# Determination of the biaxial strain in the (0001) plane that sets the volume per atom of BiFeO3 (R3c)

The task is to find the biaxial strain in the (0001) plane at which the volume per atom of BiFeO3 (R3c) reaches 11.800 Å³, within 0.020 Å³. This is determined by calculations with PBEsol0 in the unnamed plane-wave code. Calculations are available only at the following settings: -3, -2, -1 and 0 %.

The search starts at -3 %, with a result of 11.650 Å³. The last value is too low. Because stretching a crystal usually gives it more volume, the search moves to -1 %. The result there is 11.950 Å³. The linear estimate is -2.0 %. The next run is therefore at -2 %, and it gives 11.798 Å³. This meets the target of 11.800 Å³ within the tolerance, and the search stops here.